Using SevenNet-l3i5 in SevenNet, we calculate the maximum zone-centre phonon frequency without LO shift of 10 crystals of space group P2_1 one by one until a value of 691.97 cm⁻¹, within 20.00 cm⁻¹, is found.

Earlier calculations provide the mean nearest-neighbour distance of each candidate, listed as follows.

```
candidate  mean nearest-neighbour distance (Å)
Ru2SiGe                                 2.4186
MnReGe2                                 2.4675
Ir2SiGe                                 2.3915
Ru2BSb                                  2.2809
PdRuSi2                                 2.4723
CoPdGe2                                 2.3983
YAlInN3                                 2.0164
WMoO6                                   1.8294
Ga2FeCo                                 2.4215
MnFeGe2                                 2.4011
```

For crystals of space group P2_1, earlier results indicate that the maximum zone-centre phonon frequency without LO shift is mostly lower where the mean nearest-neighbour distance is larger. This trend guides the search.

As the first candidate, WMoO6 has a maximum zone-centre phonon frequency without LO shift of 945.72 cm⁻¹. This is above the target, so a crystal with a larger mean nearest-neighbour distance is next: Ru2BSb, with 2.2809 Å. It gives 556.67 cm⁻¹. Being below the target, the result calls for a smaller mean nearest-neighbour distance. The next candidate, YAlInN3 at 2.0164 Å, gives 685.78 cm⁻¹. It is the crystal that was looked for, and the search ends here.